Using PBEsol in GPAW, I searched for the biaxial strain in the (010) plane that gives Al3InO6 (Cm) a volume per atom of 11.03 Å³, within 0.02 Å³. I could only run the calculations at 0, +0.8, +1.6 and +2.4 %.

At 0 %, the first result is 10.65 Å³. The last result was too low. Since stretching a crystal usually gives it more volume, the target lies toward +0.8 %, and that run gave 10.77 Å³.

A linear estimate gives about +2.53 %. The nearest setting to that is +2.4 %, where the result is 11.02 Å³. It meets the target of 11.03 Å³ within the tolerance, so I made no further runs.